**Which strain along [100] under uniaxial stress gives Y3Sc2InN6 (P2/m) the band gap I wanted**

Here the goal is a band gap of 0.49 eV for Y3Sc2InN6 (P2/m), to within 0.01 eV, by adjusting the strain along [100] under uniaxial stress. I did the calculations with PBEsol in Quantum ESPRESSO. The only settings I can do runs at are -1.5, -0.75, 0, +0.75 and +1.5 %.

First I tried -0.75 %. That gives 0.45 eV.

That falls short of the target. With only one run the direction is unknown, so I checked 0 %, which gives 0.49 eV. That is within the tolerance, so I stopped there.